For SiC (P3m1), the biaxial strain in the (0001) plane is sought at which the maximum zone-centre phonon frequency without LO shift equals 915 cm⁻¹ within 2 cm⁻¹. The search uses PBEsol as implemented in the unnamed plane-wave code. The available runs are restricted to 0, +1.2, +2.4 and +3.6 %.

At 0 %, the starting point, the result is 942 cm⁻¹. Next is +1.2 %, which gives 930 cm⁻¹. It was chosen because the first run, at an extreme of the range, gave a value above the target, so only one side of the range was left to search. Fitting a straight line to the last two results puts the target at roughly +2.7 %. The closest setting that can be used is +2.4 %, and it gives 920 cm⁻¹. The last step went the right way but not far enough, so the next run is at +3.6 %, further on. It gives 911 cm⁻¹. None of the available settings gives a result within tolerance. The nearest is +3.6 %, at 911 cm⁻¹. The target, 915 cm⁻¹, lies between the results for the neighbouring settings +2.4 % and +3.6 %, and a straight line between these reaches it at about +3.1 %.